This section searches 12 crystals of four elements for a minimum direct gap of 4.17 eV, with a tolerance of 0.10 eV. Each candidate is calculated in turn with G0W0@PBEsol using VASP 6.6.1. The structures were taken from an earlier relaxation with LDA.

The table below lists each candidate together with its mean atomic mass, which is known beforehand.

| candidate | structure | mean atomic mass (u) |
|---|---|---|
| MgZnSi2O6 | R3 | 24 |
| GaInCu2O4 | P2/m | 47 |
| ZrTiPb2O6 | P4mm | 65 |
| MgZnSn2O6 | R3 | 42 |
| Al2GaInP4 | Pm | 45 |
| TaAlPb2O6 | P4/mmm | 72 |
| Zr2HfTiO8 | P1 | 45 |
| ZrHf2TiS8 | P-42m | 63 |
| BaCdPF | P4/nmm | 75 |
| AlGa2InS6 | R3 | 47 |
| MgZnGe2O6 | R3 | 33 |
| Al3SbAsP | Imm2 | 51 |

Among crystals of four elements, a higher mean atomic mass mostly goes with a smaller value of minimum direct gap, according to earlier results. The search makes use of this.

For MgZnSi2O6, the first candidate, the calculation gives 7.64 eV. The result lies above the target. The search therefore moves to Al3SbAsP, whose mean atomic mass is higher at 51 u, and obtains 1.88 eV. A straight line through the previous two results reaches the target at a mean atomic mass of about 40 u. Calculating MgZnSn2O6, the closest remaining candidate at 42 u, gives 4.18 eV. This is the crystal that was looked for, and the search ends.